Question: at which strain along [010] under uniaxial stress does TaAlO4 (C2/m) reach a minimum direct gap of 6.11 eV, to within 0.01 eV? The answer comes from HSE06@PBE calculations run in GPAW 26.7.0. These calculations start from structures that were relaxed with PBE beforehand. Runs exist for 0, +1.5, +3 and +4.5 % and for no other settings.

The search begins at 0 %, with a result of 6.23 eV. An extreme setting was tried first. The value there is too high. Only one direction is left open. Setting +3 % is run next. It yields 6.11 eV. It is within the tolerance, so the search is done after two runs.